This section seeks the biaxial strain in the (001) plane for which FeCo (CsCl type) attains a mean nearest-neighbour distance of 2.4553 Å, allowing a deviation of 0.0009 Å. The mean nearest-neighbour distance is calculated with MACE-MPA-0 using MACE 0.3.16. Runs were possible at -3, -2, -1 and 0 % only, and the discussion below is confined to these settings.

The search begins at 0 %, where the result is 2.4743 Å. At -2 %, the calculation gives 2.4605 Å. This setting was selected because the preceding value was too high and because stretching a crystal usually moves its atoms apart. Drawing a straight line through the two most recent results, the target would be met at approximately -2.8 %. The calculation is therefore made at -3 %, the nearest available setting, and gives 2.4558 Å. This is sufficiently close to the target value of 2.4553 Å, and the search ends here.

The table that follows records each run in turn, from the first to the last.

```
strain (%)	mean nearest-neighbour distance (Å)
0	2.4743
-2	2.4605
-3	2.4558
```